The task: find the share of La replaced by Y at which LaLuO3 (Pnma) has a mean nearest-neighbour distance of 2.218 Å, to within 0.002 Å. Each run is a PBEsol calculation in VASP. Keep in mind that runs can be done at 0, 25, 50, 75 and 100 % and nowhere in between.

We start at 50 % and get 2.210 Å.

Too low. To learn which way to move, we run a second time at 75 % and get 2.195 Å.

A straight line through the last two runs reaches the target at about 37 %. The nearest available setting is 25 %, which gives 2.218 Å.

That is close enough to 2.218 Å, so we stop.